The aim is a density of 5.30 g/cm³ for KLaTi2O6 (Amm2), within 0.01 g/cm³. The biaxial strain in the (001) plane required is searched for with PET-MAD-S 1.6 in UPET 0.3.1. No settings other than -2, -1, 0, +1 and +2 % were considered in the runs.

Starting at 0 %, a value of 5.15 g/cm³ is obtained.

It is known that stretching a crystal usually lowers its density. As the current value is too low, -2 % is run next and gives 5.30 g/cm³. The target of 5.30 g/cm³ is met within the tolerance, and the search is stopped.